Question: which of 15 crystals of space group P3m1 has a band gap of 1.87 eV, within 0.10 eV? Band gap was calculated one candidate at a time with HSEsol in VASP 6.6.1. Geometries come from an earlier relaxation with PBE.

The table lists the candidates and their mean atomic mass, which is known in advance.

```
candidate   mean atomic mass (u)
GaInN2                      53.1
MgGeN2                      31.2
Al2InP2N                    40.8
B2SbAs                      54.6
ScGaN2                      35.7
Si2Ge3Sn7                   92.1
ScGaBN3                     27.9
Al2GaInN4                   36.8
LiGaInCuO4                  39.9
CsScWMoO8                   48.8
In2SbP                      95.6
GaInBN3                     39.6
MgSiAs2                     50.6
WMoTeO9                     45.9
ZnSiN2                      30.4
```

The choice is guided by earlier results for crystals of space group P3m1, where a higher mean atomic mass mostly came with a smaller band gap.

LiGaInCuO4 first: 1.42 eV. That is below target. Next is ScGaN2, with a lower mean atomic mass of 35.7 u. Result: 3.26 eV. A straight line through the last two results puts the target at a mean atomic mass of about 38.9 u. The closest remaining candidate is GaInBN3 (39.6 u), which gives 1.83 eV. That is close enough to 1.87 eV to be within the tolerance, so this crystal is the one sought.